### Target transverse speed of sound in crystals of three elements: candidate search

Among 12 crystals of three elements, one with a transverse speed of sound of 3.79 km/s ± 0.06 km/s is sought. Each candidate is calculated in turn, using PBEsol in Quantum ESPRESSO 7.5. The mean nearest-neighbour distance of each candidate is known from earlier calculations:

| candidate | mean nearest-neighbour distance (Å) |
|---|---|
| La2PSe (P4/mmm) | 2.994 |
| TiRu6W (P4/mmm) | 2.685 |
| InBP2 (R3m) | 2.117 |
| Ga3As2N (Cmc2_1) | 2.130 |
| Ti2PtW (P4/mmm) | 2.701 |
| ZrGaAu (half-Heusler) | 2.695 |
| Al2NiRu (P4/mmm) | 2.533 |
| HfSi5N8 (F-43m) | 1.859 |
| Na4H3F (Pm-3m) | 2.373 |
| CaCuO2 (P4/mmm) | 2.052 |
| Hg2SeS (P3m1) | 2.576 |
| Zn2BeS3 (Imm2) | 2.171 |

Earlier results for crystals of three elements show that those with a larger mean nearest-neighbour distance mostly have a lower transverse speed of sound. This guides the choice of candidates.

The first candidate is Hg2SeS, with a transverse speed of sound of 1.36 km/s. The value is too low. HfSi5N8, with a smaller mean nearest-neighbour distance of 1.859 Å, comes next and gives 5.04 km/s. From a straight line through the last two points, the target corresponds to a mean nearest-neighbour distance of about 2.103 Å. InBP2, at 2.117 Å, comes nearest among those left and yields 3.13 km/s. A straight line through the last two results puts the target at a mean nearest-neighbour distance of about 2.028 Å. Nearest among those left: CaCuO2 (2.052 Å), giving 3.82 km/s. This crystal matches the target of 3.79 km/s. The search ends after four runs.